Selecting one of the films that contain indium by its surface energy

Among 10 films that contain indium, we seek one whose surface energy is 1.626 J/m², to within 0.030 J/m². Each candidate is calculated in turn with SevenNet-l3i5+D3(BJ), using SevenNet.

The table below lists the mean nearest-neighbour distance of the candidates, as obtained in earlier calculations.

| candidate | crystal structure | film | mean nearest-neighbour distance (Å) |
|---|---|---|---|
| In3As2P(100) | C2 | 12.6 Å | 2.5907 |
| ScZnInO4(11-20) | R3m | 6.9 Å | 1.9912 |
| ScGaIn2N4(11-20) | R-3m | 6.4 Å | 2.0552 |
| Ga3InAs4(010) | Cm | 10.2 Å | 2.4697 |
| In2AsP(11-20) | R3m | 4.3 Å | 2.5518 |
| ScInCdO4(11-20) | R3m | 5.1 Å | 2.0644 |
| AlIn2SbAs2(100) | Imm2 | 4.3 Å | 2.5971 |
| YSc2In3N6(100) | C2/m | 20.9 Å | 2.2762 |
| AlInCu2O4(010) | C2/m | 6.0 Å | 1.8636 |
| InGaZnO4(11-20) | R3m | 6.6 Å | 1.9531 |

Earlier results for films that contain indium show that those with a larger mean nearest-neighbour distance mostly have a lower surface energy. This guides the choice of the next candidate. The search starts at YSc2In3N6(100), whose calculated surface energy is 1.336 J/m². This is too low, so a crystal with a smaller mean nearest-neighbour distance is taken next: ScGaIn2N4(11-20), with a mean nearest-neighbour distance of 2.0552 Å. It gives 1.644 J/m². This crystal is therefore the one sought, and the search ends here.